The aim is to find the biaxial strain in the (110) plane at which the mean nearest-neighbour distance of HgTe (zinc blende) reaches 2.828 Å, within 0.001 Å. This is determined from PBEsol+SOC calculations in VASP. Only the following settings can be computed: 0, +0.5, +1 and +1.5 %.

The initial run is at 0 %. It gives 2.817 Å. So far the result is too low. It is known that stretching a crystal usually moves its atoms apart. This points to +1 % as the next setting, and it gives 2.824 Å.

A straight line through the last two runs reaches the target at about +1.57 %. The nearest available setting is +1.5 %, which gives 2.828 Å. This run is within the tolerance. No further settings are tried.